We want the band gap of ZrHfO4 (P-4m2) to be 4.55 eV, within 0.02 eV. The question is which strain along [110] under uniaxial stress gives this. Calculations with MS2 in GPAW 26.7.0 answer it. The atomic positions and cells had already been relaxed with PBEsol. A calculation is possible at 0, +1, +2 and +3 %, but at no other setting.

First, a run at 0 %. This gives 4.64 eV. The first run used a setting at one end of the range, and its value is too high. Only settings on one side remain. The next run uses +2 %. It gives 4.44 eV. Draw a straight line through the last two results. It meets the target near +0.9 %. We run at +1 %, the closest setting. The result is 4.56 eV. This value is close enough to the target of 4.55 eV. The search stops here.